Search among crystals of two elements for a given band gap

Which of 13 crystals of two elements has a band gap of 4.589 eV, within 0.300 eV? Candidates are calculated one after another with PBEsol0, run in PySCF. A separate PBEsol relaxation preceded these calculations. For guidance, the already known mean atomic mass of every candidate is tabulated below.

| candidate | mean atomic mass (u) |
|---|---|
| Si3Sn (R3m) | 51 |
| ScN (zinc blende) | 29 |
| AlN (wurtzite) | 20 |
| SiGe (zinc blende) | 50 |
| ZnTe (wurtzite) | 96 |
| LiBr (CsCl type) | 43 |
| SiGe (Cm) | 50 |
| LiBr (wurtzite) | 43 |
| Ge3Sn (P-4m2) | 84 |
| InSb (zinc blende) | 118 |
| IrSi (P2_13) | 110 |
| Si3Ge (P3m1) | 39 |
| PbSe (rock salt) | 143 |

The choice was guided by earlier results for crystals of two elements: where the mean atomic mass is higher, the band gap is mostly smaller.

A first calculation, for Si3Sn, gives 1.202 eV.

Since the last value falls short of the target, a candidate with a lower mean atomic mass is chosen. AlN (20 u) gives 6.340 eV.

A linear estimate from the last two results places the target near a mean atomic mass of 31 u. The closest remaining candidate, ScN at 29 u, gives 4.301 eV.

This crystal matches the target, so the search is stopped. Total: three runs.